Target: a mean nearest-neighbour distance of 2.323 Å for ZnS (zinc blende), within 0.001 Å. Variable: strain along [111] under uniaxial stress. Method: PBEsol in VASP 6.6.1. The settings at which a run can be performed are -2, -1, 0, +1 and +2 %, and no intermediate values are available.

Run 1 is made at +2 %. Result: 2.325 Å.

So far the result is too high. It is known that stretching a crystal usually moves its atoms apart. The next setting is therefore 0 %, and it yields 2.320 Å.

A straight line through the two latest results gives about +1.2 %. The nearest setting that can be used is +1 %. It gives 2.323 Å.

The result matches 2.323 Å within the tolerance. The search ends here.